The aim is to find, among 10 crystals of space group Pm-3m, a crystal whose mean nearest-neighbour distance comes to 2.7324 Å within 0.0400 Å. The mean nearest-neighbour distance of one candidate at a time is calculated with SevenNet-0 in SevenNet. Each candidate's mean atomic mass was already known, and these values are collected below.

| candidate | mean atomic mass (u) |
|---|---|
| Mg3AsN | 32.4 |
| Mg3PbF8 | 36.0 |
| ZrHf3C4 | 84.3 |
| Rb4ClF3 | 54.3 |
| Zr3TiN4 | 47.2 |
| Y4P3S | 60.1 |
| Sn3PbTe4 | 134.2 |
| SnPb3S4 | 108.6 |
| Li3ClO | 14.5 |
| Mn3InC | 58.3 |

Among crystals of space group Pm-3m, earlier results indicate that a higher mean atomic mass mostly goes with a larger mean nearest-neighbour distance, so the search was steered by the mean atomic mass of each candidate.

The search begins with Sn3PbTe4, and the calculation gives 3.2277 Å. Being above the target, this calls for a lower mean atomic mass. The next candidate is therefore SnPb3S4, whose mean atomic mass of 108.6 u leads to 2.9822 Å. A linear estimate from the last two results suggests a mean atomic mass of about 82.6 u. Among the crystals not yet calculated, ZrHf3C4 is the closest, at 84.3 u, and its result is 2.3343 Å. The search therefore closed without finding a suitable crystal. Both the rule that guided it and the values obtained so far suggest a mean atomic mass between 84.3 u and 108.6 u, yet none of the candidates still untried lies within those bounds. The value for SnPb3S4, 2.9822 Å, was the closest one reached.